At which pressure does the lattice parameter c of SnSb2Te4 (R-3m) reach 39.81 Å, within 0.10 Å? Calculations with r2SCAN+rVV10 in VASP 6.6.1 answer this. The choice of setting is restricted to 0, 1.5, 3, 4.5 and 6 GPa.

A first run at 0 GPa yields 42.08 Å. The current value is too high. It is known that pressure usually shortens the lattice parameters, so the search moves to 1.5 GPa and obtains 41.15 Å. A linear estimate from the last two runs puts the target near 3.7 GPa. The closest setting available is 3 GPa, which gives 40.56 Å. By a straight line through the last two results, the target lies at about 4.9 GPa. Run at the nearest setting, 4.5 GPa: 40.13 Å. The last two runs, joined by a straight line, reach the target at about 5.6 GPa. The run at 6 GPa, the nearest setting, yields 39.81 Å. This meets the target within the tolerance, and no further runs are needed.